### Setting the surface energy of TaSi2C3 (P3m1) by thickness of a film with (11-20) faces

Objective: find the thickness of a film with (11-20) faces at which the surface energy of TaSi2C3 (P3m1) reaches 2.154 J/m², within 0.006 J/m². Method: PET-OMat-S calculations in UPET. Calculations can be carried out for 4.7, 6.3, 7.9 and 9.5 Å only, and at no other setting.

The search starts at 9.5 Å, which gives 2.046 J/m². The extreme setting used first gave a value below the target, so the search continues on one side only, with 6.3 Å. The result is 2.075 J/m². The result moved toward the target but did not reach it, so the search continues to 4.7 Å, which gives 2.157 J/m². This satisfies the tolerance, so no further runs are needed. Total: three runs.